## Adjusting the volume per atom of Ba2LaNbO6 (C2/m) by strain along [010] under uniaxial stress

This section describes a search for the strain along [010] under uniaxial stress that brings the volume per atom of Ba2LaNbO6 (C2/m) to 15.849 Å³, within 0.010 Å³. All runs use PBEsol in the unnamed plane-wave code. Runs can be carried out at -1, 0, +1 and +2 % only.

At 0 %, the starting point, the calculation returns 15.817 Å³.

With the value too low, the relation that stretching a crystal usually gives it more volume determines the side on which to continue. The run at +2 % returns 15.953 Å³.

As the values at 0 % and +2 % lie on either side of the target, +1 % is taken as the next setting, with the result 15.884 Å³.

The workflow reports no setting within the tolerance. The target of 15.849 Å³ falls between the results for the adjacent settings 0 % and +1 %. The smaller deviation occurs at 0 %, which gives 15.817 Å³, and a straight-line interpolation between the two results reaches the target at about +0.5 %.